Suppose we need a crystal with a maximum zone-centre phonon frequency without LO shift of 278.32 cm⁻¹, within 20.00 cm⁻¹, from a set of 11 crystals of space group Pm. Calculations with SevenNet-l3i5 in SevenNet 0.13.0 are done for one candidate after another.

For each candidate, the mean atomic mass is known in advance, as listed here.

| candidate | mean atomic mass (u) |
|---|---|
| Sr2TeSeO6 | 48 |
| Na2TaNbO6 | 42 |
| LaLu2YO6 | 67 |
| ZrGe2SnO6 | 45 |
| Li2Zn2GaSb | 56 |
| W2Si3Ge | 87 |
| Ni2PdIrSi4 | 66 |
| FeOsSb3As | 114 |
| Al8As3P5 | 37 |
| NiPd3Ru2Si3 | 74 |
| NbBiSb2O10 | 50 |

In earlier results for crystals of space group Pm, the mean atomic mass and the maximum zone-centre phonon frequency without LO shift mostly move in opposite directions, those with a higher mean atomic mass having a lower maximum zone-centre phonon frequency without LO shift. We follow this trend in choosing.

For Ni2PdIrSi4, the first candidate, the result is 369.98 cm⁻¹. This is too high, so we turn to a crystal with a higher mean atomic mass: LaLu2YO6, with 67 u. It gives 590.01 cm⁻¹. With LaLu2YO6 the result moved away from the target, so the mean atomic mass does not account for everything. Since the result is too high, we move to W2Si3Ge, whose mean atomic mass of 87 u is higher. Its result is 464.89 cm⁻¹. Being above the target, this points to a higher mean atomic mass, so we try FeOsSb3As at 114 u. It yields 269.59 cm⁻¹. This is the crystal that was sought, so the search ends here.